I search for the biaxial strain in the (111) plane that gives SrSnO3 (cubic perovskite) a mean nearest-neighbour distance of 2.2215 Å (tolerance 0.0020 Å), calculating with r2SCAN in VASP 6.6.1. Runs are possible at -1.5, 0, +1.5 and +3 % only, so I have to work with those points.

The first setting I try is 0 %. Result: 2.2019 Å. The value so far is too low. Since stretching a crystal usually moves its atoms apart, I moved to +3 %, which gives 2.2225 Å. This is close enough to 2.2215 Å, and the search ends.